We are looking for an electron affinity of 3.72 eV, within 0.04 eV, among 11 films with (11-20) faces that contain antimony. The electron affinity is calculated for one crystal at a time, with HSE06@PBE in GPAW. Before these calculations, the crystal structures had been relaxed with r2SCAN.

From earlier calculations we already know the band gap of every candidate:

\begin{tabular}{lrrr}
\hline
candidate & crystal structure & film & band gap (eV) \\
\hline
NaSbO3(11-20) & R-3 & 8.0 Å & 3.714 \\
CsSbF6(11-20) & R-3 & 7.6 Å & 7.997 \\
AlGa2Sb3(11-20) & P3m1 & 4.4 Å & 1.704 \\
InAlSb2(11-20) & P3m1 & 4.5 Å & 2.037 \\
Al2SbP(11-20) & P3m1 & 10.2 Å & 1.560 \\
PbSbAsO6(11-20) & P312 & 5.2 Å & 4.693 \\
Al2InSb3(11-20) & P3m1 & 8.9 Å & 1.363 \\
AlGaSbAs(11-20) & P3m1 & 6.3 Å & 1.018 \\
AlInSbP(11-20) & R3m & 4.3 Å & 2.304 \\
AlSb(11-20) & wurtzite & 8.7 Å & 1.862 \\
AlIn2Sb3(11-20) & P3m1 & 9.1 Å & 1.337 \\
\hline
\end{tabular}

For films with (11-20) faces that contain antimony, earlier results show the band gap and the electron affinity mostly moving in opposite directions, so a larger band gap suggests a smaller electron affinity. That guides our choice. As a first try we take AlGa2Sb3(11-20). The calculated electron affinity is 3.53 eV. Since the result is too low, AlGaSbAs(11-20) comes next. Its band gap of 1.018 eV is smaller. The calculation gives 4.38 eV. Using a linear estimate through the last two points, we aim for a band gap of about 1.551 eV. That leads us to Al2SbP(11-20), with 1.560 eV, and the result is 3.69 eV. The result is close enough, so the search can stop here with this crystal.